This section determines the biaxial strain in the (001) plane at which Sn3Se2S4 (Cm) attains a volume per atom of 23.17 Å³, within 0.03 Å³, using PBE+D3(BJ) calculations carried out in VASP. Calculations are available at -2.25, -1.5, -0.75 and 0 % and at no other settings.

A first calculation is made at 0 % and returns 23.56 Å³. With the current result too high, the next step follows from the fact that stretching a crystal usually gives it more volume. That step is −1.5 %, and its value is 23.17 Å³. Since this falls within the tolerance, the search is complete.